## Finding the biaxial strain in the (0001) plane at which MgCdSn2O6 (R3) reaches a chosen in-plane stress

Calculations with SevenNet-l3i5 in SevenNet are used to find out which biaxial strain in the (0001) plane brings the in-plane stress of MgCdSn2O6 (R3) to 2.93 GPa, to within 0.60 GPa. Calculations can only be carried out at the following settings: -2, -1, +1 and +2 %.

At +2 %, the first calculation gives 5.93 GPa.

Because more stretching needs more tensile stress, and the value at this point is too high, it makes sense to move to -1 %. This run gave -3.10 GPa.

Following a straight line through the last two points, the target should be reached at about +1.0 %. At +1 %, the closest setting available, the result is 3.04 GPa.

Since this lies within the tolerance, no further runs are needed.